### KI (rock salt): choosing the pressure to obtain a given density

To find the pressure that brings the density of KI (rock salt) to 3.8 g/cm³ within 0.1 g/cm³, a series of PET-MAD-S 1.6 calculations was run in UPET. Calculations are, however, available only at 0, 2, 4, 6 and 8 GPa, so the answer must be drawn from these settings alone.

At 0 GPa, the calculation yields 3.1 g/cm³.

2 GPa is the setting taken next. The reasoning is straightforward: the value is at present too low, and pressure raises the density. At 2 GPa the calculation gives 3.5 g/cm³.

Drawing a straight line through the two most recent results, one expects the target at roughly 3.5 GPa. At 4 GPa, the nearest available setting, the value is 3.8 g/cm³.

With the target met to within the tolerance, nothing further is required.